Finding the biaxial strain in the (001) plane at which AlGa3AsP3 (Cm) reaches a target volume per atom

To answer at which biaxial strain in the (001) plane the volume per atom of AlGa3AsP3 (Cm) reaches 22.34 Å³ within 0.06 Å³, runs with PET-OMat-S in UPET 0.3.1 are carried out. Within this work, runs are possible at -1.5, 0, +1.5 and +3 % and at no other settings.

First, 0 % is tried, giving 21.54 Å³.

It is known that stretching a crystal usually gives it more volume. With the present value too low, the next run therefore uses +1.5 %, which yields 21.95 Å³.

Linear estimation from the last two runs gives about +2.9 %. Of the available settings, +3 % lies nearest, and it yields 22.38 Å³.

The tolerance is satisfied at this point, which concludes the search.

The complete set of runs, arranged in the order in which they were made, is given in the table that follows.

```
strain (%)  volume per atom (Å³)
0                          21.54
1.5                        21.95
3                          22.38
```